Adjustment of biaxial strain in the (001) plane to set the in-plane stress of YPtSb (half-Heusler)

Sought: the biaxial strain in the (001) plane that gives YPtSb (half-Heusler) an in-plane stress of 3.367 GPa ± 0.400 GPa. Method: r2SCAN+SOC. Program: the unnamed code. Calculations are available only at -2, -1, +1 and +2 %.

The search begins at -1 % with a result of -1.990 GPa. The result is too low. The next setting, +1 %, was taken on the side indicated by the fact that more stretching needs more tensile stress. It gave 1.870 GPa. The straight line through the previous two results meets the target at roughly +1.8 %, so the next run is at +2 %, the closest setting available. It gives 3.571 GPa. This meets the target within the tolerance. No further runs were made.